Here, 8 crystals of space group P4/mmm that contain ruthenium are candidates for an elastic constant C13 of 183.9 GPa, with a tolerance of 4.0 GPa. Their elastic constants C13 are calculated singly with SevenNet-0, run in SevenNet 0.13.0, until one fits. The following table gives the mean nearest-neighbour distance for every candidate, taken from earlier calculations.

| candidate | mean nearest-neighbour distance (Å) |
|---|---|
| TaNb2Ru3 | 2.7244 |
| Ba2TiRuO6 | 2.1784 |
| TiNb3Ru4 | 2.7048 |
| CoRuSi4 | 2.3536 |
| TiNbAl2Ru4 | 2.6417 |
| TaAlRu2 | 2.6718 |
| BaCaRu2O6 | 2.1432 |
| Fe2NiRu | 2.5246 |

The choice of candidates is guided by a trend seen in earlier results for crystals of space group P4/mmm that contain ruthenium, in which a larger mean nearest-neighbour distance is mostly accompanied by a higher elastic constant C13. The first candidate is Ba2TiRuO6, whose elastic constant C13 comes out as 110.5 GPa. The last result lies below the target, which points to a crystal with a larger mean nearest-neighbour distance. TiNbAl2Ru4, at 2.6417 Å, produces 181.9 GPa. This crystal is therefore the one sought, and the search ends here.